Pressure required for a specified volume per atom in LaYGa2O6 (P4/mmm)

At which pressure does the volume per atom of LaYGa2O6 (P4/mmm) come to 11.016 Å³, within 0.020 Å³? Calculations with PBEsol in VASP 6.6.1 answer this. The accessible settings are limited to 0, 2, 4 and 6 GPa.

Starting at 6 GPa, the calculation gives 10.906 Å³. Value so far: too low. Known behaviour: pressure lowers the volume per atom. Next setting: 4 GPa, result 11.006 Å³. This satisfies the tolerance, so no further runs are needed. Total: two runs.